Finding the pressure that gives BaZrCuO4 (I4mm) a target lattice parameter a

For BaZrCuO4 (I4mm), the lattice parameter a should come to 3.787 Å, within 0.003 Å. Calculations with MACE-MPA-0 in MACE 0.3.16 determine the pressure needed. Calculations are available only at the following settings: 0, 2, 4 and 8 GPa.

The first run, at 0 GPa, gives 3.844 Å. So far the result is too high. It is known that pressure usually shortens the lattice parameters. The search therefore continues with 4 GPa and obtains 3.815 Å.

A straight line through the last two runs reaches the target at about 7.9 GPa. The nearest available setting is 8 GPa, which gives 3.788 Å. That falls within the tolerance, which ends the search. It took three runs in total.